### A search among crystals that contain cobalt for a given volume per atom

This search goes through 10 crystals that contain cobalt to find one with a volume per atom of 12.828 Å³ within 0.100 Å³. The calculations use PBEsol in VASP, one crystal at a time. To guide the choice, the table below gives the known mean atomic mass of every candidate.

| candidate | structure | mean atomic mass (u) |
|---|---|---|
| CoF3 | ReO3 type | 28.98 |
| CoNi3Si2Ge2 | Pmm2 | 54.56 |
| Al5CoCuIrRu2 | Pm | 65.17 |
| Co8SiGe3 | Pmm2 | 59.79 |
| CoNi3Pt4 | P4mm | 126.92 |
| Li2FeCoO4 | C2/m | 24.08 |
| BeAlCo2 | Heusler | 38.47 |
| Co2Ni2Pd3Pt | Amm2 | 93.70 |
| MnFeCo2Pd4 | Pmm2 | 81.79 |
| CdCo3O4 | Cm | 44.15 |

The choice of candidates is guided by earlier results for crystals that contain cobalt, in which a higher mean atomic mass mostly came with a larger volume per atom.

1. For BeAlCo2, the first crystal calculated, the result is 9.960 Å³.
2. The result lies below the target. We therefore move to a higher mean atomic mass and calculate Co2Ni2Pd3Pt (93.70 u), which yields 12.699 Å³.
3. To bring the value up, we go to a higher mean atomic mass. The candidate CoNi3Pt4, at 126.92 u, gives 12.897 Å³.

CoNi3Pt4 meets the target with 12.897 Å³.